For TiTaNbC3 (I4mm), a density of 9.07 g/cm³ is wanted, within 0.02 g/cm³. The biaxial strain in the (001) plane that gives it is found from PBEsol calculations in CP2K 2026.2. Calculations can be carried out at -1.6, -0.8, 0, +0.8 and +1.6 %, and at no other settings.

The search is started at 0 %. The result is 9.31 g/cm³. +1.6 % is chosen next. The reason is that the current value is too high and stretching a crystal usually lowers its density. The run at +1.6 % gives 9.07 g/cm³. The result is close enough to 9.07 g/cm³, and the search is complete.